The aim was to find, among 11 crystals that contain zinc, a crystal whose bulk modulus is 47.16 GPa to within 3.00 GPa. Each candidate was calculated separately using SevenNet-0 in SevenNet 0.13.0.

The table below gives the formation energy of the candidates, taken from earlier calculations.

| candidate | structure | formation energy (eV/atom) |
|---|---|---|
| Zn2CdHgS4 | P3m1 | -0.56 |
| Mg2Zn3O5 | R3m | -1.94 |
| Zn4SiSnO8 | C2/m | -1.71 |
| TiZnCu2Se4 | I-42m | -0.59 |
| Zn2In2CdO6 | R3m | -1.40 |
| ZnCd2CuO4 | Pm | -0.95 |
| ZnNiTe2 | R3m | -0.28 |
| Zn4CuRu | P6/mmm | -0.09 |
| Mg3Zn2CdSe3S3 | P31m | -1.03 |
| ZnGeTe2 | R-3m | -0.15 |
| ZnCdSi2O6 | C2/c | -2.20 |

For crystals that contain zinc, previous results indicate that the formation energy and the bulk modulus tend to move in opposite directions: where the formation energy is higher, the bulk modulus is mostly lower. This informs the order of candidates.

The first candidate is Zn2In2CdO6, with a calculated bulk modulus of 126.95 GPa. Since the result is above the target, I chose a crystal with a higher formation energy, namely ZnGeTe2 (-0.15 eV/atom), which gave 47.57 GPa. With this result, the crystal sought has been found, after two runs.